Finding a target formation energy among crystals that contain tantalum

The goal here is to find, among 12 crystals that contain tantalum, one with a formation energy of −2.4374 eV/atom, within 0.1000 eV/atom. Candidates were calculated one after another with PBEsol in the unnamed plane-wave code. For reference, here is the mean nearest-neighbour distance of every candidate, taken from previous calculations.

```json
[
  {"candidate": "Ta5W3C8", "structure": "R-3m", "mean nearest-neighbour distance (Å)": 2.1959},
  {"candidate": "TaVC", "structure": "P3m1", "mean nearest-neighbour distance (Å)": 2.0770},
  {"candidate": "LaTaO4", "structure": "I-4m2", "mean nearest-neighbour distance (Å)": 2.0326},
  {"candidate": "TaV2Ge6", "structure": "C222", "mean nearest-neighbour distance (Å)": 2.5818},
  {"candidate": "TiTaCu2", "structure": "P4/mmm", "mean nearest-neighbour distance (Å)": 2.6077},
  {"candidate": "Ta2W3Si5Ge5", "structure": "Cm", "mean nearest-neighbour distance (Å)": 2.6414},
  {"candidate": "NaTaSO2", "structure": "P4/mmm", "mean nearest-neighbour distance (Å)": 2.2236},
  {"candidate": "TaNb3N4", "structure": "Imm2", "mean nearest-neighbour distance (Å)": 2.1865},
  {"candidate": "ZrTaW", "structure": "Imma", "mean nearest-neighbour distance (Å)": 2.8181},
  {"candidate": "Ta4Co6CuRh", "structure": "Cm", "mean nearest-neighbour distance (Å)": 2.4676},
  {"candidate": "TaGaO4", "structure": "P2/c", "mean nearest-neighbour distance (Å)": 1.9300},
  {"candidate": "ZrTa2NbSi2", "structure": "Fmm2", "mean nearest-neighbour distance (Å)": 2.6235}
]
```

The choice is guided by earlier results for crystals that contain tantalum. In these, crystals with a larger mean nearest-neighbour distance mostly also have a higher formation energy. First in line is ZrTaW. Its formation energy is 0.2924 eV/atom. Above the target, so the search turns to a smaller mean nearest-neighbour distance. For TaVC, with a mean nearest-neighbour distance of 2.0770 Å, the result is −0.5511 eV/atom. Since the value is too high, the next candidate should have a smaller mean nearest-neighbour distance. That is TaGaO4, at 1.9300 Å, and it yields −2.5022 eV/atom. The search is finished: this is the crystal that was sought, found after three runs.